This search asks which of 8 crystals that contain cadmium reaches a minimum direct gap of 4.15 eV, within 0.10 eV. The minimum direct gap is computed for a single candidate at each step, with LDA (VWN) in FLEUR. We took structures that had already been relaxed with PBE. The table below gives the known mean atomic mass of each candidate.

```
candidate          structure  mean atomic mass (u)
KCdF3       cubic perovskite                 41.70
Cs2CdHgF6              Fm-3m                 69.28
Cs2CdHgCl6             Fm-3m                 79.15
Cd2SeS                  P3m1                 83.96
RbCdF3      cubic perovskite                 50.97
Cd2SeS                Pmn2_1                 83.96
Li6CdO4             P4_2/nmc                 19.82
CsCdF3      cubic perovskite                 60.46
```

Earlier results for crystals that contain cadmium show that those with a higher mean atomic mass mostly have a smaller minimum direct gap. We use this to guide the choice.

The search begins with Cs2CdHgF6, which gives 1.52 eV. With the result below the target, the next choice is KCdF3, which has a lower mean atomic mass of 41.70 u. Its result is 4.22 eV. KCdF3 gives 4.22 eV, which meets the target of 4.15 eV. We needed two runs to get there.